We run GPAW 26.7.0 with HSE06@PBE on Mg2AlTlCl8 (Cmmm) and change the pressure until the band gap lands on 2.820 eV, within 0.005 eV. The geometry comes from another method: we relax each crystal structure with PBEsol before computing anything else. The runs are limited to 0, 0.5, 1, 1.5 and 2 GPa, and nothing in between.

Our first try is at 0 GPa, and it comes out at 4.347 eV. Starting at an end of the range, we get a value that is too high. That leaves one direction to search in. 0.5 GPa comes next and gives 2.848 eV. The last step helps but doesn't reach the target, so we continue to 1 GPa. That gives 2.823 eV. We are within the tolerance now, so we can stop. In total it takes three runs.